**The ionisation energy of Ag2SO4 (Fddd) as a function of thickness of a film with (001) faces**

The question is at which thickness of a film with (001) faces the ionisation energy of Ag2SO4 (Fddd) reaches 6.31 eV, within 0.02 eV. Calculations with LDA in SIESTA answer it. Structural relaxation preceded these calculations and used PBE. Calculations are available only at 6.1, 9.2, 12.3 and 15.3 Å, so the answer must be chosen from these settings.

The search begins at 9.2 Å with a value of 6.65 eV. With the value above the target and no slope available from one run, a second run is made at 12.3 Å, giving 6.48 eV.

As the previous step helped but did not suffice, the setting is moved on to 15.3 Å. The result is 6.31 eV. The result is within the tolerance, which ends the search after three runs.